# Tuning the Fermi velocity of Re (hcp) by pressure

The question addressed here is what pressure gives Re (hcp) a Fermi velocity of 5.77 ×10⁵ m/s, allowing a deviation of 0.01 ×10⁵ m/s. It is answered by calculations with r2SCAN in VASP 6.6.1. Calculations are available only at 0, 2.5, 5 and 10 GPa.

The first run, at 0 GPa, gives 5.71 ×10⁵ m/s.

With the first run at the outermost setting and its value too low, only settings on the opposite side are left to consider. The next run, at 2.5 GPa, gives 5.76 ×10⁵ m/s. The result is within the tolerance, so no further runs are needed. The search required two runs in total.